## Finding the biaxial strain in the (001) plane at which Ca2FeCuO4 (P4/mmm) reaches a given maximum atomic spin moment

The question was which biaxial strain in the (001) plane gave Ca2FeCuO4 (P4/mmm) a maximum atomic spin moment of 2.82 μB, within 0.02 μB. It was answered with calculations using PBEsol in GPAW. The set of settings at which runs could be made was restricted to 0, +1.2, +2.4 and +3.6 %.

At 0 %, the first run gave 2.59 μB. The first run sat at one end of the range of settings and fell short of the target. With settings left on one side only, +2.4 % was chosen next. It gave 2.96 μB. The last two runs, joined by a straight line, pointed to about +1.5 %. At +1.2 %, the closest available setting, the result was 2.81 μB. With the result within the tolerance around the target of 2.82 μB, the search was complete after three runs.